Searching among crystals of four elements for a target minimum direct gap

Among 11 crystals of four elements, a crystal is sought with a minimum direct gap of 2.4 eV, within a tolerance of 0.2 eV. The minimum direct gap of each candidate is calculated in turn with HSE06@PBE, using GPAW 26.7.0. The structures used here are those obtained from a previous relaxation with PBEsol. The following table lists the candidates together with their known mean atomic mass.

| candidate | structure | mean atomic mass (u) |
|---|---|---|
| Li3TaNb2O9 | Cmmm | 35 |
| Cs2Tl2BrCl5 | I4mm | 93 |
| MgCdHgSe3 | P3m1 | 96 |
| LuBi2BrO4 | P4/mmm | 92 |
| HfZn2SiO6 | R3 | 43 |
| CsKAs2F12 | P-1 | 34 |
| Al2Ga2SbAs3 | Fmm2 | 67 |
| Mg2Pb2SeS3 | P3m1 | 80 |
| KLiSnN2 | P-4m2 | 39 |
| Cd4SiSnO8 | I-4 | 52 |
| Li2Ag2I2O | I4/mmm | 71 |

In earlier results for crystals of four elements, the mean atomic mass and the minimum direct gap mostly move in opposite directions, those with a higher mean atomic mass having a smaller minimum direct gap. This serves as a guide to the choice. For HfZn2SiO6, the first candidate, the calculation yields 5.4 eV. Since the value exceeds the target, the next candidate should have a higher mean atomic mass. The choice falls on Mg2Pb2SeS3 (80 u), which gives 2.4 eV. Accordingly, this is the crystal that was looked for, and no further candidates need be examined.